I looked for the pressure at which the product of resistivity and mean free path of Pt3Sn (Cu3Au type) reaches 30.4 ×10⁻¹⁶ Ω m², within 0.1 ×10⁻¹⁶ Ω m², by calculating it with PBEsol in the unnamed plane-wave code. Only 0, 2, 4 and 8 GPa can be used as settings.

Starting at 4 GPa, I obtain 29.7 ×10⁻¹⁶ Ω m².

The result falls short of the target, but from one run I cannot tell whether to increase or decrease the setting. A second run at 8 GPa gives 29.1 ×10⁻¹⁶ Ω m².

A linear estimate from the last two points gives about -0.7 GPa, so I chose the nearest available setting, 0 GPa. This yields 30.4 ×10⁻¹⁶ Ω m².

The value is within the tolerance, so the search was complete after three runs.